We now use the unnamed code and PBEsol to find out at what biaxial strain in the (001) plane the c-axis product of resistivity and mean free path of Zr2Ag (I4/mmm) comes to 14.9 ×10⁻¹⁶ Ω m², allowing a tolerance of 0.1 ×10⁻¹⁶ Ω m². You cannot pick any setting you like, though. A run can be carried out at -0.75, 0, +0.75 and +1.5 % only.

A first run at 0 % returns 12.6 ×10⁻¹⁶ Ω m². The value is too low, but with only one run we do not yet know which direction to take. A second run at -0.75 % gives 12.1 ×10⁻¹⁶ Ω m². The result moved away from the target, so we turn round and try +1.5 %, which gives 14.9 ×10⁻¹⁶ Ω m². At +1.5 % the result is 14.9 ×10⁻¹⁶ Ω m², which meets the target of 14.9 ×10⁻¹⁶ Ω m². It took three runs.